I want to find which of the 11 crystals of space group P-3m1 that contain sulfur reaches an effective hole mass of 0.19 mₑ, within 0.01 mₑ. To answer this I calculate one candidate at a time with r2SCAN in the unnamed code.

I collected the minimum direct gap of the candidates from earlier calculations in the following table.

```
candidate  minimum direct gap (eV)
CaCu2S2                        1.6
MgPb2S3                        1.3
Mg2PbSe2S                      2.2
Ba2MgS3                        2.8
Sr3SeS2                        3.2
MgPb2SeS2                      1.2
Sr2MgS3                        3.7
CdPb2SeS2                      1.1
ScGa2InS6                      0.4
HgPb2SeS2                      0.9
Ba3SeS2                        2.6
```

My choice follows a trend from earlier results for crystals of space group P-3m1 that contain sulfur: a larger minimum direct gap mostly means a larger effective hole mass.

I began with Ba3SeS2. Its effective hole mass comes out as 0.62 mₑ. The value lies above the target, which points to a smaller minimum direct gap. The next candidate is ScGa2InS6, with 0.4 eV, and it yields 0.19 mₑ. The result meets the target value 0.19 mₑ, so this is the crystal I was looking for.